The mean nearest-neighbour distance of Al3AsP2 (P-3m1) should reach 2.559 Å, within 0.002 Å. The biaxial strain in the (0001) plane needed for this is found from GFN1-xTB calculations in tblite. Calculations are available only at the following settings: 0, +1, +2 and +3 %.

Starting at 0 %, the value comes out as 2.547 Å. It is known that stretching a crystal usually moves its atoms apart. As the value is too low, the search moves to +1 % and obtains 2.555 Å. Moving further in the same direction, the run at +3 % gives 2.575 Å. With the target between the values at +1 % and +3 %, the search moves to +2 %, which gives 2.565 Å. No available setting meets the target of 2.559 Å. The results for the neighbouring settings +1 % and +2 % bracket it, but neither lies within the tolerance. The closest is +1 %, with 2.555 Å. A straight line between the two results reaches the target at about +1.4 %.

The complete sequence of runs is summarised below.

\begin{tabular}{lr}
\hline
strain (\%) & mean nearest-neighbour distance (Å) \\
\hline
0 & 2.547 \\
1 & 2.555 \\
3 & 2.575 \\
2 & 2.565 \\
\hline
\end{tabular}